This section locates the biaxial strain in the (001) plane at which the calculated density of Sr2MnO4 (I4/mmm) equals 5.21 g/cm³, within 0.01 g/cm³. All runs use PBE in VASP 6.6.1. Calculations are available only at -0.8, 0, +0.8 and +1.6 %.

Starting from 0 %, the calculation gives 5.33 g/cm³.
+1.6 % is chosen next because the value is too high and stretching a crystal usually lowers its density. This run gives 5.21 g/cm³.
This value falls inside the tolerance, which concludes the search.